Our goal is a crystal with a formation energy of -0.565 eV/atom, allowing 0.090 eV/atom either way. There are 8 crystals that contain tungsten to choose from, and each calculation, done with PBEsol in VASP, covers one of them.

Earlier calculations give the mean nearest-neighbour distance for each candidate, as listed here.

| candidate | structure | mean nearest-neighbour distance (Å) |
|---|---|---|
| WMoP2O10 | P4mm | 1.641 |
| WGe | P2_13 | 2.488 |
| Ta2W2CN3 | Cm | 1.966 |
| ZrNbW2N4 | Pmm2 | 2.163 |
| ZrTiW12 | Cmmm | 2.718 |
| Ti3W5 | R32 | 2.578 |
| HfTaWC3 | P3m1 | 2.214 |
| W3SiO8 | Immm | 1.859 |

Among crystals that contain tungsten, a larger mean nearest-neighbour distance has mostly gone with a higher formation energy in earlier results, which tells us where to look.

1. We start with WMoP2O10, which gives -2.153 eV/atom.
2. This is too low, so a crystal with a larger mean nearest-neighbour distance is chosen next: HfTaWC3, with a mean nearest-neighbour distance of 2.214 Å. It gives -0.552 eV/atom.

This crystal fits the target, and the search is done.